This report follows a search among 13 crystals of space group R-3m that contain molybdenum. The target is a formation energy of 0.20 eV/atom within 0.03 eV/atom, and we calculate each candidate with PBE in GPAW. Earlier calculations provide the mean nearest-neighbour distance of each candidate, listed below.

| candidate | mean nearest-neighbour distance (Å) |
|---|---|
| TiMo2B6 | 1.950 |
| Ti4AlMo2Sn | 2.733 |
| NbMo2B6 | 1.957 |
| Zn12WMo | 2.719 |
| RuMo | 2.752 |
| TiMoC2 | 2.166 |
| TaMoB2 | 2.250 |
| MoB2 | 1.935 |
| TiMo | 2.697 |
| ReMo | 2.790 |
| CrMoC2 | 2.105 |
| Al4NiRhMo2 | 2.593 |
| Nb2MoB6 | 1.977 |

Among crystals of space group R-3m that contain molybdenum, a larger mean nearest-neighbour distance mostly goes with a higher formation energy, according to earlier results. The search uses this to pick candidates.

Our first calculation, for NbMo2B6, yields a formation energy of -0.46 eV/atom. To bring the value up, we take Ti4AlMo2Sn, a crystal with a larger mean nearest-neighbour distance of 2.733 Å. The result is -0.28 eV/atom. We are below the target and move to a larger mean nearest-neighbour distance: ReMo, at 2.790 Å, yields 0.21 eV/atom. This is the crystal in question, and the search ends after three runs.